### Which pressure brings Si3Ge5 (P3m1) to the wanted mean nearest-neighbour distance

To find the pressure at which the mean nearest-neighbour distance of Si3Ge5 (P3m1) comes to 2.3921 Å (within 0.0030 Å), I did a series of PBE calculations with GPAW 26.7.0. For the setting itself, the options are limited to 0, 2, 4 and 6 GPa.

I started at 0 GPa, which gave 2.4308 Å. With the current value too high, and given that pressure usually brings the atoms closer together, the sensible next step was 4 GPa. It produced 2.3920 Å. This lands close enough to the target of 2.3921 Å, and the search ended after two runs. An interpolation between the runs places exactly 2.3921 Å at about 3.99 GPa.